The aim was to find the pressure at which the band gap of GePb3S4 (P4/mmm) reached 0.572 eV, within 0.010 eV. This was determined by calculations with HSE03 in VASP 6.6.1. The calculations used structures that had previously been relaxed with PBE. Runs were possible only at the following settings: 0, 1, 2 and 3 GPa.

The initial setting was 3 GPa, for which 0.342 eV was obtained. Because the opening run sat at an extreme of the range and its result fell short of the target, the search continued from the one side left open. Setting 2 GPa was tried next and yielded 0.415 eV. A linear estimate from the last two runs placed the target near -0.2 GPa. The run was made at the closest available setting, 0 GPa, and gave 0.566 eV. This value satisfied the tolerance set for the target, and the search finished after three runs in total.

The following table records every run in the sequence in which it was carried out.

| pressure (GPa) | band gap (eV) |
|---|---|
| 3 | 0.342 |
| 2 | 0.415 |
| 0 | 0.566 |